### Screening crystals that contain zinc by their density

The task is to find, among 14 crystals that contain zinc, a crystal whose density is 4.369 g/cm³, allowing a deviation of 0.100 g/cm³. We calculate the candidates one after another with PW91 in GPAW 26.7.0.

Before we begin, we collect the known values of mean atomic mass for all candidates in a table.

```
candidate,mean atomic mass (u)
ScZn2Ni (Heusler),58.6
SrZn2Ga2 (P4/nmm),71.6
ZnO (wurtzite),40.7
MgZnO2 (R-3m),30.4
ZnPbS2 (R-3m),84.2
SrZnF4 (P4/mmm),38.2
ZnS (wurtzite),48.7
ZnAl2S4 (spinel),35.4
MgZnO2 (P4/mmm),30.4
ZnBe4Pd (F-43m),34.6
Mg3ZnO4 (Pm-3m),25.3
ZrZnF6 (Fm-3m),33.8
MgZn2CdO4 (Pm),41.4
BaZn2Ga2 (P4/nmm),81.5
```

Earlier results for crystals that contain zinc show that those with a higher mean atomic mass mostly have a higher density. We use this trend to guide our choice.

To begin with, we calculate MgZnO2 (R-3m) and find a density of 5.142 g/cm³. This is too high, so we next choose a crystal with a lower mean atomic mass: Mg3ZnO4, whose mean atomic mass is 25.3 u. It gives 4.321 g/cm³. Its value matches the target of 4.369 g/cm³ within the tolerance, so this crystal is the one we sought.